Here the search runs over 10 point defects in crystals that contain arsenic, seeking a change in volume per atom of 2.26 % within 0.20 %. We compute one candidate at a time, with MACE-MPA-0+D3(BJ) in MACE 0.3.16.

The following table collects the distance to the site's neighbours of the candidates, as found in earlier calculations.

<table>
<tr><th>candidate</th><th>crystal structure</th><th>defect</th><th>mean distance to neighbours (Å)</th></tr>
<tr><td>Al3SbAs2</td><td>P3m1</td><td>Ge-doped, cell of 24 atoms</td><td>2.45</td></tr>
<tr><td>PtAs2</td><td>Pa-3</td><td>Co-doped, cell of 24 atoms</td><td>2.36</td></tr>
<tr><td>Al2In2AsP3</td><td>Pm</td><td>Se-doped, cell of 32 atoms</td><td>2.63</td></tr>
<tr><td>LiInAsCl</td><td>R3m</td><td>Se-doped, cell of 28 atoms</td><td>2.49</td></tr>
<tr><td>AlGaInAs3</td><td>P3m1</td><td>B-doped, cell of 24 atoms</td><td>2.22</td></tr>
<tr><td>Al4SbAs2P</td><td>P3m1</td><td>Sn-doped, cell of 32 atoms</td><td>2.62</td></tr>
<tr><td>Ga4As3P</td><td>P-43m</td><td>Te-doped, cell of 32 atoms</td><td>2.69</td></tr>
<tr><td>AlGa3In2SbAs5</td><td>Cm</td><td>Ge-doped, cell of 36 atoms</td><td>2.54</td></tr>
<tr><td>Ga4SbAsP2</td><td>P3m1</td><td>Si-doped, cell of 32 atoms</td><td>2.36</td></tr>
<tr><td>GaAlAs2</td><td>P3m1</td><td>Be-doped, cell of 36 atoms</td><td>2.30</td></tr>
</table>

We choose with a rule drawn from earlier results for point defects in crystals that contain arsenic: a larger distance to the site's neighbours mostly means a larger change in volume per atom.

The search begins with Be-doped GaAlAs2, which gives −0.87 %. The result lies below the target. We therefore move to Ge-doped AlGa3In2SbAs5, with a larger distance to the site's neighbours of 2.54 Å, and obtain −1.27 %. This is a step in the wrong direction: Ge-doped AlGa3In2SbAs5 departs from the target despite the rule of thumb. So the distance to the site's neighbours does not decide everything, and we carry on. To bring the value up, we pick Te-doped Ga4As3P, whose distance to the site's neighbours of 2.69 Å is larger. This yields 2.22 %. This is the crystal we were looking for, and the search ends here.